It is to be determined which of 9 crystals of space group Pmn2_1 that contain phosphorus reaches a band gap of 1.696 eV, with a tolerance of 0.060 eV. The calculations are run one candidate at a time in CP2K, with PBE.

The mean nearest-neighbour distance of each candidate, known from earlier calculations, is listed in the table below.

```
candidate  mean nearest-neighbour distance (Å)
Zr2AlP                                    2.61
GaAlP2                                    2.38
TaNbAsP                                   2.56
Al2AsP                                    2.41
AlInP2                                    2.43
AlInAsP                                   2.48
AlTlAsP                                   2.50
Ca6AsPN2                                  2.53
IrPS                                      2.26
```

Earlier results for crystals of space group Pmn2_1 that contain phosphorus show that those with a larger mean nearest-neighbour distance mostly have a smaller band gap. This was used to guide the choice of candidates.

AlInAsP is calculated first, and its band gap comes out as 0.652 eV. Since the value is too low, a smaller mean nearest-neighbour distance is looked for. GaAlP2 (2.38 Å) is chosen and gives 1.681 eV. The target of 1.696 eV is met within the tolerance, so this crystal is the one that was looked for.